Goal: among 9 crystals that contain zinc, one with a Debye temperature of 185 K, within 4 K. I run Stillinger-Weber in LAMMPS on the candidates one after the other. The mean atomic mass is already known for every candidate and is listed below.

```
candidate             mean atomic mass (u)
ZnHg4S5 (R3m)                       102.80
Zn3Cd3TeSe3S2 (P31m)                 80.17
Zn5Hg2Te6Se (Imm2)                  112.33
Zn4CdSeS4 (Cm)                       58.11
Zn3CdHgTe5 (Cc)                     114.71
Zn2TeSe (R3m)                        84.33
Zn3Te2S (P3m1)                       80.57
ZnCd2Hg3Te6 (P1)                    138.13
Zn2CdTeSe2 (P3m1)                    88.12
```

Previous results for crystals that contain zinc link a higher mean atomic mass with a lower Debye temperature in most cases, and I choose the next candidate with that in mind.

For Zn2TeSe, the first candidate, the result is 277 K. Above target. Next candidate: Zn3CdHgTe5, mean atomic mass 114.71 u, which is higher. It gives 185 K. This is within tolerance, so the search ends here after two runs.